Tuning the maximum zone-centre phonon frequency without LO shift of InBiPBr (single layer) by biaxial strain in its plane

Question: at which biaxial strain in its plane does the maximum zone-centre phonon frequency without LO shift of InBiPBr (single layer) reach 240.3 cm⁻¹, within 0.5 cm⁻¹? Calculations with PBEsol in VASP 6.6.1 are used to answer it. Runs are available only at 0, +1, +2 and +4 %.

A first calculation at 0 % returns 249.0 cm⁻¹. The first run used the setting at one end of the range, and its value came out too high. Only settings on one side remain, so +1 % is next. It gives 247.5 cm⁻¹. Continuing in the same direction to +2 % yields 245.1 cm⁻¹. From the last two points, a linear estimate places the target at about +4.0 %. The run at +4 %, the closest setting, returns 240.0 cm⁻¹. This lies within tolerance of the target of 240.3 cm⁻¹, and the search ends after four runs.